Problem: which of 13 crystals that contain magnesium has a formation energy of -0.397 eV/atom, within 0.090 eV/atom? The formation energy is calculated with PBEsol in VASP, one candidate at a time.

Earlier calculations give the mean nearest-neighbour distance for each candidate, as listed below.

<table>
<tr><th>candidate</th><th>structure</th><th>mean nearest-neighbour distance (Å)</th></tr>
<tr><td>Mg4P2Se</td><td>P4/mmm</td><td>2.62</td></tr>
<tr><td>Mg3CdO4</td><td>P-43m</td><td>2.01</td></tr>
<tr><td>MgZnCd3Te5</td><td>Cm</td><td>2.73</td></tr>
<tr><td>CaMg2SbAs</td><td>P3m1</td><td>2.80</td></tr>
<tr><td>MgInAu2Sn</td><td>P-6m2</td><td>2.76</td></tr>
<tr><td>MgZnPF</td><td>P-6m2</td><td>2.27</td></tr>
<tr><td>MgCd2SeS2</td><td>Imm2</td><td>2.49</td></tr>
<tr><td>Li3Mg5</td><td>Im-3m</td><td>2.99</td></tr>
<tr><td>Mg2Hg2TeSe3</td><td>Pm</td><td>2.63</td></tr>
<tr><td>SrMg2N2</td><td>P4mm</td><td>2.15</td></tr>
<tr><td>MgZnCu2</td><td>Heusler</td><td>2.59</td></tr>
<tr><td>MgHfN2</td><td>I4_1/amd</td><td>2.18</td></tr>
<tr><td>Mg5CdO6</td><td>Cmmm</td><td>2.10</td></tr>
</table>

For crystals that contain magnesium, earlier results indicate that the formation energy is mostly higher where the mean nearest-neighbour distance is larger. The choice of candidates follows this trend.

For Mg4P2Se, the first candidate, the calculated formation energy is -0.516 eV/atom.

The last result is too low, so the next candidate has a larger mean nearest-neighbour distance: Mg2Hg2TeSe3, with 2.63 Å. It gives -0.645 eV/atom.

Against expectation, Mg2Hg2TeSe3 moved the result away from the target. The mean nearest-neighbour distance alone does not determine the outcome. The search goes on. Since the value is below the target, we move to a larger mean nearest-neighbour distance and take MgInAu2Sn, whose mean nearest-neighbour distance is 2.76 Å. The result is -0.346 eV/atom.

The result is within the tolerance, so this is the crystal that was looked for.